The aim is to identify, among 10 crystals that contain ruthenium, one with a mean nearest-neighbour distance of 2.6643 Å within 0.0200 Å, and to this end the candidates are calculated one at a time with PBE in SIESTA. The mean atomic mass of each candidate is already known and is listed in the table below.

```
candidate,mean atomic mass (u)
NbRu (R-3m),97.0
SrRuO3 (cubic perovskite),47.3
Ru2Pb2O5 (P4/mmm),77.4
AlAgRhRu (F-43m),84.7
IrRu (R-3m),146.6
CoPdRuSi6 (I4mm),48.3
Ti2RuMo (P4/mmm),73.2
Al2CuIrRu2 (P4/mmm),85.3
Ba2NbRuO6 (Fm-3m),56.5
ZrRuPb2O6 (P4/mmm),70.3
```

Previous results for crystals that contain ruthenium suggest a common trend: where the mean atomic mass is higher, the mean nearest-neighbour distance is mostly larger as well, and the search draws on this.

The first candidate is SrRuO3, and its mean nearest-neighbour distance is calculated to be 2.1473 Å. Because the value is below the target, NbRu is tried next, since its mean atomic mass of 97.0 u is higher. It returns 2.7804 Å. Drawing a straight line through the two most recent results places the target near a mean atomic mass of 87.9 u, so Al2CuIrRu2, the closest of those left at 85.3 u, is calculated next and yields 2.5886 Å. After three runs, the search ends without a match. Taken together with the rule that guided the selection, the results so far place the wanted crystal at a mean atomic mass between 85.3 u and 97.0 u, yet none of the candidates still untried falls within that interval. The closest result obtained was that of Al2CuIrRu2, at 2.5886 Å.